Search over the strain along the line at right angles to a shortest lattice vector under uniaxial stress for a specified mean nearest-neighbour distance in Ta2PdSe3S3 (single layer)

The aim here is to find the strain along the line at right angles to a shortest lattice vector under uniaxial stress at which Ta2PdSe3S3 (single layer) has a mean nearest-neighbour distance of 2.478 Å, within 0.001 Å, using MACE-MPA-0 calculations in MACE. Runs are possible at 0, +1.2, +2.4 and +4.8 % and at no other setting.

Starting at 0 % gives a value of 2.469 Å. Because stretching a crystal usually moves its atoms apart and the current value is too low, the workflow selects +2.4 % as the next setting. It returns 2.478 Å. This meets the target of 2.478 Å within the tolerance, which concludes the search.